# A target change in volume per atom among point defects in crystals that contain antimony

Here there are 13 point defects in crystals that contain antimony, and the goal is the one whose change in volume per atom comes to -2.8 %, within 0.2 %. Each candidate is calculated separately with PBE+D3(BJ), using GPAW.

From earlier calculations we already know the distance to the site's neighbours of each candidate, which is listed here:

```
candidate    crystal structure                      defect  mean distance to neighbours (Å)
BiSb3Te5Se                 R3m   I-doped, cell of 30 atoms                            3.192
SbSeI                     Pnma                      25% Mg                            2.761
In2Sb2Te5Se                 Cm                      20% Bi                            3.094
Ga2BiSbTe6                  P1  As-doped, cell of 30 atoms                            2.582
VSbS4                    P-6m2  Ge-doped, cell of 24 atoms                            2.480
SbSBr                     Pnma  Se-doped, cell of 24 atoms                            2.723
InSbTe3                    R3m                    8.33% Br                            3.031
BiSb3Te6                   R3m  As-doped, cell of 30 atoms                            2.770
SbTe                     P-3m1                    16.7% Bi                            2.984
VSbSe4                   P-6m2   W-doped, cell of 24 atoms                            2.551
Sb2Te2Se                    Cm                       25% I                            3.225
BiSb3Te4Se2                 Cm  Pb-doped, cell of 30 atoms                            3.150
Bi2Sb2Te5S                  Cm  Mg-doped, cell of 30 atoms                            2.969
```

What guides the choice is a trend in earlier results for point defects in crystals that contain antimony: where the distance to the site's neighbours is larger, the change in volume per atom is mostly larger too. The first candidate is SbTe with 16.7% Bi, with a change in volume per atom of 1.4 %. We're above the target, so we pick Ge-doped VSbS4, whose distance to the site's neighbours of 2.480 Å is smaller. That gives -4.1 %. The linear estimate from the last two results is a distance to the site's neighbours of about 2.599 Å. Of those left, As-doped Ga2BiSbTe6 is nearest, with 2.582 Å, and it comes out at -2.7 %. That settles it: this crystal is the one we were looking for.